We look for a crystal among 8 crystals of three elements whose band gap is 2.819 eV, to within 0.200 eV. Each candidate is calculated in turn, using PBE0+D3(BJ) in the unnamed code. Structural relaxation was done separately, using PBE. Below, the candidates are listed with their known mean atomic mass.

| candidate | structure | mean atomic mass (u) |
|---|---|---|
| SrZrO3 | cubic perovskite | 45 |
| ZnHgO2 | P3m1 | 74 |
| BaZrO3 | cubic perovskite | 55 |
| GaCuSe2 | I-42d | 73 |
| SiGeO4 | P2_1/c | 27 |
| LaAlO3 | cubic perovskite | 43 |
| MgZnO2 | Pmn2_1 | 30 |
| ZnSnO3 | C2/m | 46 |

For crystals of three elements, earlier results link the mean atomic mass and the band gap. Where the mean atomic mass is higher, the band gap is mostly smaller. This guides the selection.

The calculation for SrZrO3 comes first. It yields 5.572 eV. Too high, so we move to a higher mean atomic mass. The candidate is GaCuSe2, at 73 u. The calculation yields 1.747 eV. This is too low. A crystal with a lower mean atomic mass is next: BaZrO3, with 55 u. It gives 5.397 eV. The search ends here without a match. The results so far and the search rule place the wanted crystal at a mean atomic mass between 55 u and 73 u. None of the untried candidates has a mean atomic mass in that range. The closest result was that of GaCuSe2, at 1.747 eV.